Goal: a transverse strain of 0.7 % for Pd3Pt5Si8 (Pm), within 0.1 %, by varying the strain along [001] under uniaxial stress. All runs use PBEsol in VASP 6.6.1. The available settings are -2, -1, +1 and +2 %. Runs at other settings are not possible.

A first run at +2 % yields -0.7 %. It is known that a crystal that is stretched in one direction usually shrinks across it. As the value so far is too low, +1 % is chosen next and yields -0.4 %. Drawing a straight line through the last two runs puts the target at about -2.7 %. The run at -2 %, nearest to it, gives 0.7 %. With this result inside the tolerance, the search for 0.7 % is complete.